The question here is simple: which number of layers gives MoS2 (P6_3/mmc) a band gap of 1.510 eV, to within 0.040 eV? We answer it step by step with HSE06@PBE calculations in GPAW 26.7.0. A separate method, PBE+D3(BJ), was used to relax the crystal structures before these calculations were run. You cannot pick any setting you like, though. A run can be carried out at 1, 2, 3 and 4 layers only.

A first run at 1 layer returns 2.295 eV. Our first run sat at one end of the range of settings, and the value it gave was too high. The only way forward is towards the other end, so we try 2 layers next and obtain 1.762 eV. That step was in the right direction but fell short, so we continue to 3 layers, which gives 1.520 eV. That falls within the tolerance, and the search is complete.

The table below lists every run described above, in the order in which they were carried out.

<table>
<tr><th>layers</th><th>band gap (eV)</th></tr>
<tr><td>1</td><td>2.295</td></tr>
<tr><td>2</td><td>1.762</td></tr>
<tr><td>3</td><td>1.520</td></tr>
</table>